### A screen of crystals that contain gallium by Debye temperature

Among 14 crystals that contain gallium, one was sought with a Debye temperature of 246 K, within 10 K. The PBEsol calculations, run in VASP, took one candidate at a time. The table below shows the volume per atom for every candidate, taken from earlier calculations.

\begin{tabular}{lrr}
\hline
candidate & structure & volume per atom (Å³) \\
\hline
GaCdAsSe & R3m & 25.2 \\
Cr3GaN & Pm-3m & 10.8 \\
NbGaO4 & P2/c & 10.6 \\
Ga2AsP & P-4m2 & 21.3 \\
AlGaAsP & I2\_12\_12\_1 & 21.5 \\
GaAl3As4 & R3m & 22.9 \\
AlGa2In2As5 & R3m & 24.9 \\
AlGa3SbAs3 & Pmm2 & 24.1 \\
Al2Ga2SbAs3 & Cmm2 & 24.3 \\
GaSbP6 & R3m & 18.7 \\
Al2Ga3InN6 & P31m & 11.6 \\
Al3Ga3SbAs3P2 & P31m & 22.8 \\
Ga4As2BrCl & Pm & 27.0 \\
GaInO3 & P6\_3/mmc & 11.6 \\
\hline
\end{tabular}

Previous calculations on crystals that contain gallium had shown a tendency for the Debye temperature to be lower when the volume per atom was larger. That tendency guided which candidate came next.

First came AlGa3SbAs3, and its Debye temperature turned out to be 318 K.

That was too high, so the next candidate had a larger volume per atom: Ga4As2BrCl, with 27.0 Å³. It gave 170 K.

A straight line through the last two results put the target at a volume per atom of about 25.5 Å³. Of the remaining candidates, GaCdAsSe came nearest, with 25.2 Å³, and it gave 250 K.

That was close enough to 246 K, so this crystal was the one the search had been looking for. It took three runs.